In this exercise, the density of 13 crystals of space group I4/mmm that contain phosphorus is calculated one at a time with LDA in Quantum ESPRESSO until one comes within 0.10 g/cm³ of 6.72 g/cm³. The following table gives the mean atomic mass, which is known in advance for all candidates:

| candidate | mean atomic mass (u) |
|---|---|
| SrRh2P2 | 71.08 |
| CaRh2P2 | 61.57 |
| YRu2P2 | 70.60 |
| LaNi2P2 | 63.65 |
| Ca4P2O | 34.04 |
| LiNi2P2 | 37.25 |
| LaPd2P2 | 82.74 |
| BaRh2P2 | 81.02 |
| Ti2Ta2PN3 | 66.33 |
| CaPd2P2 | 62.97 |
| Ti2Ta2P3N | 70.57 |
| YNi2P2 | 53.65 |
| CaNi2P2 | 43.88 |

The choice is guided by earlier results for crystals of space group I4/mmm that contain phosphorus, where a higher density is mostly found together with a higher mean atomic mass.

First, Ti2Ta2P3N is calculated, giving 8.33 g/cm³. With the value above the target, YNi2P2 is chosen for its lower mean atomic mass of 53.65 u. It yields 6.69 g/cm³. Here the search ends, since this is the crystal we wanted.